For ZrHfN2 (P4/mmm), the biaxial strain in the (001) plane is sought at which the minimum optical phonon frequency equals 175 cm⁻¹, within 1 cm⁻¹. Calculations with PBEsol, carried out in VASP 6.6.1, provide the answer. Calculations can be performed only at the following settings: 0, +1, +2 and +3 %.

A first calculation at +3 % yields 165 cm⁻¹. A value that is too low at the extreme setting used first confines the search to one side. Accordingly, the next run is made at +2 % and gives 170 cm⁻¹. According to a straight line through the last two points, the target lies at about +1.0 %. Of the available settings, +1 % is nearest. It yields 174 cm⁻¹. At +1 % the result, 174 cm⁻¹, is within the required tolerance. The search is complete after three runs.